# Using the pressure to reach a given density for HfMoN2 (P-6m2)

The task is to find the pressure at which HfMoN2 (P-6m2) has a density of 11.69 g/cm³, within 0.02 g/cm³. The calculations are carried out with PBE in GPAW. Calculations are possible at 0, 3, 6, 9 and 12 GPa, but not at any setting in between.

We start at 0 GPa, which gives 11.35 g/cm³. At this stage the value is too low. We know that pressure raises the density, so we move to 6 GPa and obtain 11.58 g/cm³. From a straight line through the two most recent points, the target lies near 8.9 GPa. At 9 GPa, the nearest available setting, the result is 11.69 g/cm³. This result is close enough to the target, so no further runs are needed.